Which biaxial strain in its plane gives HfSn2S6 (single layer) a minimum direct gap of 1.26 eV, within 0.02 eV? We answer this with PBEsol calculations in GPAW. Before these calculations, we relax the crystal structures with r2SCAN. Here the calculation accepts only a few settings, namely 0, +1.2, +2.4 and +4.8 %.

At 0 %, our first run yields 1.39 eV.

Our first choice is the setting at one end of the range, and the result is too high. Only one side is left to search. We continue with +1.2 %, which gives 1.33 eV.

A linear estimate from the last two runs points to about +2.6 %. We run at +2.4 %, the closest setting we have, and get 1.26 eV.

This is within the tolerance, so the search stops here.